Task: set the pressure so that the density of states near the Fermi level of Co2Ni2GePb (P3m1) is 0.87 states/eV per atom, within 0.01 states/eV per atom. Method: PBEsol. Program: VASP. Runs are possible only at 0, 2.5, 5 and 10 GPa.

At 0 GPa, the first run gives 0.93 states/eV per atom.

The value from the first run is too high. That run used an extreme setting, so only one direction is left. We take 5 GPa next. The result is 0.87 states/eV per atom. The run at 5 GPa gives 0.87 states/eV per atom. This meets the target of 0.87 states/eV per atom. Total: two runs.